In this part we want to find the strain along [001] under uniaxial stress at which the volume per atom of WSnO5 (Pmc2_1) reaches 15.892 Å³, within 0.020 Å³. To answer this we ran calculations with r2SCAN+SOC in the unnamed plane-wave code. Only the settings -2, -1, 0, +1 and +2 % were possible for the runs.

At 0 %, the result is 15.762 Å³. Our current value is too low. From physics we expect that stretching a crystal usually gives it more volume. Following that, we chose +1 %, and it gave 15.879 Å³. That is within the tolerance, so the search stops here.